This section shows how to search a set of 10 crystals with the half-Heusler structure for an elastic constant C44 of 31.99 GPa, within 2.00 GPa. The elastic constant C44 of each candidate is calculated in turn with LDA in SIESTA.

Before we begin, it is helpful to see the formation energy of each candidate. The values in the table come from earlier calculations.

\begin{tabular}{lr}
\hline
candidate & formation energy (eV/atom) \\
\hline
VIrSi & -0.6046 \\
HfPtSi & -1.0649 \\
VFeSb & -0.2166 \\
LiAlGe & -0.3484 \\
ZrPtGe & -1.0282 \\
NaAlGe & -0.1055 \\
LiGaAu & -0.3007 \\
TaFeSb & -0.3256 \\
NbFeSb & -0.3890 \\
AlGaAu & -0.3291 \\
\hline
\end{tabular}

Earlier results for crystals with the half-Heusler structure show that those with a higher formation energy mostly have a lower elastic constant C44. We use this trend to guide our choice. A first calculation is made for VFeSb. The result is 61.03 GPa. This is too high, so we next choose a crystal with a higher formation energy: NaAlGe, whose formation energy is -0.1055 eV/atom. It gives 32.89 GPa. Since the value lies within the tolerance, this is the crystal we set out to find. In total the search required two runs.